## Screening of films with (100) faces for a target ionisation energy

Among 13 films with (100) faces, one with an ionisation energy of 5.01 eV, within 0.10 eV, is sought. The ionisation energy is calculated for one candidate at a time at the revPBE level with GPAW. The crystal structures were not relaxed in these calculations but taken from a prior relaxation with PBE. Below, the candidates are given with the band gap known from earlier calculations.

| candidate | crystal structure | film | band gap (eV) |
|---|---|---|---|
| MgSiN2(100) | Pna2_1 | 13.3 Å | 2.260 |
| YClO(100) | P4/nmm | 9.8 Å | 4.255 |
| ZrO2(100) | P4_2/nmc | 5.4 Å | 2.666 |
| AlGa4P5(100) | Imm2 | 5.8 Å | 0.578 |
| Si4GeSn(100) | Imm2 | 8.1 Å, H-capped | 0.975 |
| Pb5Te2Se3(100) | C2/m | 12.9 Å | 0.688 |
| Ga4SbAsP2(100) | – | 8 Å, Sb at the surface | 1.475 |
| Ga3As2P(100) | Imm2 | 8.0 Å | 1.248 |
| SnPb4Te4Se(100) | Imm2 | 4.6 Å | 1.053 |
| Al2O3(100) | C2/m | 11.6 Å | 4.379 |
| TiO2(100) | Pbcn | 9.2 Å | 2.433 |
| Li3AgBrCl3(100) | I4mm | 12.9 Å | 2.688 |
| Mg3ZnO4(100) | I4/mmm | 10.7 Å | 2.354 |

Among films with (100) faces, a higher ionisation energy has mostly been found together with a larger band gap in earlier work. The selection is guided accordingly.

1. The search begins with Pb5Te2Se3(100), for which an ionisation energy of 4.36 eV is calculated.
2. The value falls short of the target, so a candidate with a larger band gap is chosen. For Ga4SbAsP2(100) (1.475 eV), 5.10 eV is obtained.

With this value, the target of 5.01 eV is reached, and this crystal was taken as the answer after two runs.